I looked for the thickness of a hydrogen-capped film with (11-20) faces at which the minimum direct gap of Ge (P6_3/mmc) comes to 2.27 eV, within 0.07 eV, using PBEsol in GPAW 26.7.0. Settings other than 6, 8, 10 and 12 Å cannot be run.

Starting at 10 Å gives 1.22 eV. The value is too low. With only one run the direction is unknown, so I tried 6 Å, which gives 2.24 eV. This lies within the tolerance of the target, which ends the search.